Finding the biaxial strain in the (0001) plane that sets the minimum direct gap of Mn2SeS (R-3m)

Here the biaxial strain in the (0001) plane is varied until the minimum direct gap of Mn2SeS (R-3m) lies within 0.01 eV of 0.68 eV. Every run uses PBEsol and the program GPAW 26.7.0. Runs are available at 0, +1.5, +3 and +4.5 % only, so the answer must be sought among these settings.

The first run, at +1.5 %, gives 0.61 eV.

The result falls short of the target, and one run gives no sense of direction, so the next trial is at +3 %. It returns 0.68 eV.

This is within the tolerance, so the search stops here.